# The basal-plane product of resistivity and mean free path of crystals of space group P-4m2 and a search for a target value

Among 11 crystals of space group P-4m2, I look for one with a basal-plane product of resistivity and mean free path of 9.49 ×10⁻¹⁶ Ω m², allowing 0.30 ×10⁻¹⁶ Ω m² either way. Each candidate is calculated separately with r2SCAN in the unnamed code. For each candidate, the volume per atom is known from earlier calculations and is given here.

```
candidate   volume per atom (Å³)
WSiC2                      11.79
VWC2                       12.09
Zr2CuSb3                   22.18
Zr2AlSb3                   22.72
WGeC2                      12.80
In2Au2SnSb                 24.89
In2Cu2SnSb                 21.80
TaSiC2                     12.34
In2Ni2SnSb                 19.92
Zr2GaSb3                   22.61
TiWC2                      12.90
```

Within crystals of space group P-4m2, the earlier data show that a larger volume per atom usually means a larger basal-plane product of resistivity and mean free path. This guides which crystal I look at next. I begin the search with TiWC2 and obtain a basal-plane product of resistivity and mean free path of 10.00 ×10⁻¹⁶ Ω m². The result lies above the target. Next I take TaSiC2, with a smaller volume per atom of 12.34 Å³, and obtain 9.49 ×10⁻¹⁶ Ω m². So this is the crystal the search was after, and I stop here.